## Selecting from crystals of the Cu3Au type that contain cobalt by minimum optical phonon frequency

To find a crystal among 10 crystals of the Cu3Au type that contain cobalt with a minimum optical phonon frequency of 222.36 cm⁻¹, within 4.00 cm⁻¹, the candidates were calculated one by one with PET-OMat-S, using UPET 0.3.1.

Before the search, the mean nearest-neighbour distance of every candidate was available from earlier work, and these values were tabulated as follows.

```
candidate  mean nearest-neighbour distance (Å)
MnCo3                                     2.44
CoAu3                                     2.86
NbCo3                                     2.58
CoCu3                                     2.54
Co3Rh                                     2.56
CoAg3                                     2.85
FeCo3                                     2.50
TiCo3                                     2.53
Al3Co                                     2.68
Co3Pt                                     2.58
```

Among crystals of the Cu3Au type that contain cobalt, earlier results had shown that a larger mean nearest-neighbour distance was mostly accompanied by a lower minimum optical phonon frequency. I used this to choose the next candidate.

For the first candidate, TiCo3, the calculation gave a minimum optical phonon frequency of 190.52 cm⁻¹. To bring the value up, the search moved to a smaller mean nearest-neighbour distance: MnCo3, with 2.44 Å, gave 223.51 cm⁻¹. This crystal therefore matched the target of 222.36 cm⁻¹, and the search was complete after two runs.